**Searching among films with (010) faces for a given ionisation energy**

The task is to find, among 13 films with (010) faces, a crystal whose ionisation energy is 6.2 eV within 0.1 eV. Each candidate is calculated in turn with HSE06@PBE, using GPAW. Before these calculations were made, each structure was relaxed using PBE. We begin with the band gap of each candidate, known from previous calculations and set out below.

| candidate | crystal structure | film | band gap (eV) |
|---|---|---|---|
| AlGa3InAs5(010) | Cm | 8.3 Å | 1.7 |
| LaLuO3(010) | P2_1/m | 7.5 Å | 4.5 |
| Zn3HgS4(010) | Cm | 3.9 Å | 3.6 |
| SnSiO4(010) | Cmmm | 13.0 Å | 3.1 |
| GeSn2Te2Se(010) | P2_1/m | 4.3 Å | 1.3 |
| ZnCdHgTe3(010) | Cm | 4.6 Å | 2.4 |
| Ca2PbO4(010) | Pbam | 9.9 Å | 2.8 |
| ZnBe3TeSe2S(010) | Cm | 15.2 Å | 2.5 |
| GeSnN2(010) | Ima2 | 7.8 Å | 1.9 |
| Al2InSbP2(010) | – | 12 Å, Sb at the surface | 0.9 |
| TlAgSe(010) | Pnma | 4.7 Å | 1.8 |
| TaNO(010) | P2_1/c | 7.6 Å | 1.8 |
| AlIn2As2P(010) | Cm | 4.2 Å | 2.5 |

For films with (010) faces, earlier results indicate that the ionisation energy is mostly higher where the band gap is larger. We let this steer the search.

Take AlGa3InAs5(010) first. Its calculated ionisation energy is 5.4 eV. Since the value is too low, we choose ZnCdHgTe3(010), with a larger band gap of 2.4 eV, and obtain 5.7 eV. A straight line through the last two results puts the target at a band gap of about 3.6 eV. Of the candidates left, Zn3HgS4(010) (3.6 eV) comes nearest, and it gives 7.0 eV. From a linear estimate, a band gap of about 2.9 eV should hit the target. Of the remaining crystals, Ca2PbO4(010) is closest at 2.8 eV, and its result is 6.3 eV. This is the crystal that meets the target of 6.2 eV, and we stop after four runs.